A formation energy target and a screen of crystals of space group Immm

Here the task is to pick, out of 12 crystals of space group Immm, one whose formation energy is -1.184 eV/atom, within 0.080 eV/atom. Each candidate is run separately with PBE in SIESTA.

The mean atomic mass is already known for every candidate, as listed below.

| candidate | mean atomic mass (u) |
|---|---|
| K2MgO2 | 26.9 |
| Nb3CN2 | 53.1 |
| CoNi4Si10 | 38.3 |
| Fe2CoPt | 91.4 |
| Sn3Se2S | 91.0 |
| YSc2In2N5 | 47.8 |
| Ge3Se2S | 68.0 |
| Pt2Ru | 163.7 |
| Hf2Nb3CN4 | 70.4 |
| Na3Ag2F5 | 38.0 |
| Hf2TiO6 | 55.6 |
| Pb3Se2S | 135.3 |

Going by earlier results for crystals of space group Immm, those with a higher mean atomic mass mostly have a higher formation energy. This guides which one to try.

The first candidate is K2MgO2, and its formation energy comes out as -1.621 eV/atom. Since the result is below the target, I picked YSc2In2N5, with a higher mean atomic mass of 47.8 u, and got -1.143 eV/atom. This crystal matches -1.184 eV/atom within tolerance, which ends the search.